The aim here is to find the shear strain between [001] and [100] at which MnCo6Pt (P4/mmm) has a mean nearest-neighbour distance of 2.4654 Å, within 0.0009 Å. The calculations use PBEsol in VASP 6.6.1. Runs exist for 0, +1.12, +2.25 and +3.38 % and for no other settings.

The first run, at 0 %, gives 2.4701 Å. An extreme setting was tried first. The value there is too high. Only one direction is left open. Setting +1.12 % is run next. It yields 2.4652 Å. This is close enough to the target of 2.4654 Å, and the search ends after two runs.